### Screening of crystals of space group P4/mmm that contain oxygen by shear modulus

A shear modulus of 87.3 GPa, within 2.0 GPa, was sought among 12 crystals of space group P4/mmm that contain oxygen by calculating one candidate at a time with PET-OMat-S in UPET. The mean nearest-neighbour distance of each candidate, as known from earlier calculations, is listed in the following table.

```
candidate  mean nearest-neighbour distance (Å)
LaFeSO2                                 2.2586
Ca2TiCoO6                               2.0423
Ru2SnPbO6                               2.1458
K3TaBi2O9                               2.2392
HfCdSeO2                                2.3439
Ca2TiNiO6                               2.0437
Ca2MnCuO6                               2.0590
SrFe2SnO6                               2.1021
CdCoO2                                  2.2904
K2WSnO6                                 2.1353
CsYCr2O6                                2.0936
SrYFe2O5                                2.1265
```

In the search, use was made of the tendency, seen in earlier results for crystals of space group P4/mmm that contain oxygen, of a larger mean nearest-neighbour distance to go mostly with a lower shear modulus. First, CsYCr2O6 was calculated, yielding a shear modulus of 56.5 GPa. A crystal with a smaller mean nearest-neighbour distance was needed after this low value, and Ca2TiCoO6, at 2.0423 Å, was calculated, giving 87.4 GPa. The result matches the target of 87.3 GPa, and the search among the crystals was ended.